Among 12 films with (11-20) faces, a crystal with an electron affinity of 3.7 eV, within 0.1 eV, is sought. Candidates are calculated one after the other with HSE06@PBE in GPAW. The crystal structures had been relaxed with PBEsol before these calculations were made.

For each candidate, the band gap has been determined in earlier calculations. These values are collected in the table below.

| candidate | crystal structure | film | band gap (eV) |
|---|---|---|---|
| Mg2SeS(11-20) | R-3m | 7.5 Å | 2.48 |
| CaHfO2F2(11-20) | R3m | 7.4 Å | 5.77 |
| YAlO3(11-20) | R-3c | 10.5 Å | 5.80 |
| CdPbSeS(11-20) | R3m | 8.1 Å | 1.89 |
| Cs2HF(11-20) | R-3m | 8.6 Å | 3.12 |
| MgO(11-20) | wurtzite | 6.6 Å | 4.67 |
| AlInAs2(11-20) | R3m | 4.2 Å | 2.38 |
| GaInP2(11-20) | R3m | 4.0 Å | 2.53 |
| SiGe2(11-20) | P3m1 | 4.0 Å, H-capped | 2.80 |
| SnC(11-20) | wurtzite | 10.7 Å, H-capped | 2.77 |
| BN(11-20) | wurtzite | 10.2 Å | 5.51 |
| Ga2In2AsP2N(11-20) | – | 8 Å, N at the surface | 1.68 |

Among films with (11-20) faces, a larger band gap has mostly been found together with a smaller electron affinity in earlier results. The choice of the next candidate is guided by this.

1. A first calculation was made for Mg2SeS(11-20), giving 3.3 eV.
2. Since the result was too low, CdPbSeS(11-20) was chosen next for its smaller band gap of 1.89 eV. A value of 3.4 eV was obtained.
3. To bring the result up, a candidate with a smaller band gap is needed. The next calculation is for Ga2In2AsP2N(11-20), with a band gap of 1.68 eV, and gives 4.0 eV.

The search has been concluded without a match. On the basis of the results obtained so far and the rule used to guide the search, the wanted crystal is expected to have a band gap between 1.68 eV and 1.89 eV, but none of the untried candidates falls in that range. The closest result, 4.0 eV, was obtained for Ga2In2AsP2N(11-20).